## Target mean nearest-neighbour distance of K2TeCl6 (Fm-3m): determination of the pressure

Calculations with PBEsol in VASP determine the pressure at which the mean nearest-neighbour distance of K2TeCl6 (Fm-3m) comes to 2.719 Å, within 0.003 Å. Settings other than 0, 1, 2 and 4 GPa are not available.

First run: 0 GPa, with 2.762 Å.

With the value too high and given that pressure usually brings the atoms closer together, the next run uses 2 GPa. It gives 2.721 Å. This meets the target within the tolerance, and no further runs are needed.